Among 11 crystals of two elements, the task is to find a crystal whose minimum direct gap is 2.4 eV to within 0.2 eV. The minimum direct gap is calculated with PBE+U, in Elk 10.4.9, candidate by candidate. All structures were relaxed with PBE before these calculations.

Each candidate's mean atomic mass is known in advance:

```
candidate    structure  mean atomic mass (u)
TiO2            rutile                 26.62
CdF2          fluorite                 50.14
BeS        zinc blende                 20.54
ZnF2          fluorite                 34.46
MgS        zinc blende                 28.18
ZnSe       zinc blende                 72.18
ZnS        zinc blende                 48.72
SnO2            rutile                 50.24
CaF2          fluorite                 26.02
HgF2          fluorite                 79.53
CdS        zinc blende                 72.23
```

Earlier results suggest that, within crystals of two elements, the minimum direct gap is mostly smaller where the mean atomic mass is higher. This informs the next choice.

The search starts with ZnF2, which gives 4.4 eV. As the value is above the target, SnO2 is chosen next for its higher mean atomic mass of 50.24 u. It yields 0.6 eV. By a linear estimate, the target corresponds to a mean atomic mass of about 42.77 u. Of the remaining candidates, ZnS is closest at 48.72 u. Its result is 2.3 eV. Target met: ZnS gives 2.3 eV, after three runs in all.